The question is which of 12 crystals that contain oxygen has a density of 6.72 g/cm³, within 0.08 g/cm³. I calculate the density with SevenNet-0+D3(BJ) in SevenNet, one candidate at a time.

The mean atomic mass of each candidate is known in advance, as listed here.

```
candidate            mean atomic mass (u)
Ba2AlGa3O8 (P3)                      45.6
BaSrZrSnO6 (P4/nmm)                  53.1
ZrHfGe2O8 (I-4)                      45.2
KScSn2O6 (Amm2)                      41.7
SrMgHfTiO6 (Pmm2)                    43.4
Li2SiGeO5 (Cc)                       21.6
KLaTi2O6 (P4/mmm)                    37.0
MgNb2O6 (P2_12_12)                   34.0
ZnCdO2 (P3m1)                        52.4
Zr3TiO8 (P-4m2)                      37.5
SrZr2PbO6 (Cmmm)                     57.3
ScAlGa2O6 (Cm)                       30.7
```

Among crystals that contain oxygen, a higher mean atomic mass has mostly gone with a higher density in earlier results, so I chose the next candidate on that basis.

For Zr3TiO8, the first candidate, I get 5.64 g/cm³.

The value lies below the target, which points to a higher mean atomic mass. The next candidate is Ba2AlGa3O8, with 45.6 u, and it yields 4.76 g/cm³.

Contrary to the rule, Ba2AlGa3O8 ends up further from the target. Mean atomic mass does not decide everything, and the search goes on. Since the result is below the target, I picked a crystal with a higher mean atomic mass: SrZr2PbO6, at 57.3 u. It gives 6.67 g/cm³.

That is within tolerance of the target, so this is the crystal the search was for.